Calculations with LDA, done in CP2K, are used to find the pressure at which the lattice parameter b of In6Se7 (P2_1/m) comes to 4.04 Å, within a tolerance of 0.01 Å. For reference, the available settings are 0, 1, 2 and 3 GPa, and no others.

A first run is made at 3 GPa. The result is 3.97 Å.

The current value is too low. From physics, pressure usually shortens the lattice parameters, so the search steps to 2 GPa. This gives 3.99 Å.

A straight line through the last two runs reaches the target at about -0.5 GPa. The nearest available setting is 0 GPa, which gives 4.04 Å.

That is close enough to the target of 4.04 Å, and the search stops here.